This search looks for the biaxial strain in the (001) plane that gives CsCl (CsCl type) a static permittivity of 8.00, within 0.05. Each run is a calculation with PBEsol in Quantum ESPRESSO. The calculations could be run only at -1.5, -0.75, 0, +0.75 and +1.5 %.

A first run at 0 % returns 8.41. Too high, then. One point alone does not reveal the direction, so the next run is at +0.75 %. It returns 8.74. By a linear estimate, the target lies near -0.93 %. The next run uses the closest setting, -0.75 %. It returns 8.14. The change went the right way without arriving. So the next run moves on to -1.5 %. It returns 7.90. The search ends without a match. Settings -1.5 % and -0.75 % are neighbours, and the target of 8.00 lies between their results. Neither result is within the tolerance, though. The closer of the two is -1.5 %, at 7.90. A straight line between them would reach the target at about -1.19 %.